# A target volume per atom among crystals that contain scandium

One at a time, 11 crystals that contain scandium are calculated with PBEsol in VASP until one shows a volume per atom of 10.53 Å³, within 0.40 Å³.

Listed below is the mean atomic mass of every candidate, which is known in advance.

\begin{tabular}{lr}
\hline
candidate & mean atomic mass (u) \\
\hline
ScTaFeRu (P4mm) & 95.71 \\
Y3Sc2InP6 (P3m1) & 54.77 \\
ScNbGe2O8 (I-4m2) & 34.26 \\
YScAl2N4 (P2/m) & 30.48 \\
Sc2NiSnO6 (P-6m2) & 36.33 \\
Sc5Ga3 (P6\_3/mcm) & 54.24 \\
ScAlCu2O4 (P312) & 32.88 \\
Sc2InB2N5 (R-3m) & 29.64 \\
LuSc2N3 (P-3m1) & 51.15 \\
Sc2AlInN4 (P-4m2) & 35.97 \\
ScPdSi (P-62m) & 59.82 \\
\hline
\end{tabular}

Earlier results for crystals that contain scandium show that those with a higher mean atomic mass mostly have a larger volume per atom, which guides the choice among these candidates. The first candidate is Sc2InB2N5, and its volume per atom comes out as 9.19 Å³. Since the result is too low, the next candidate has a higher mean atomic mass. This is Sc2NiSnO6, at 36.33 u, and it gives 11.69 Å³. By a linear estimate from the last two results, the target corresponds to a mean atomic mass of about 33.23 u. The closest remaining candidate, ScAlCu2O4 at 32.88 u, gives 11.23 Å³. With the result above the target, YScAl2N4 is chosen for its lower mean atomic mass of 30.48 u. It gives 10.54 Å³. The crystal thus meets the target within the tolerance, and the search ended.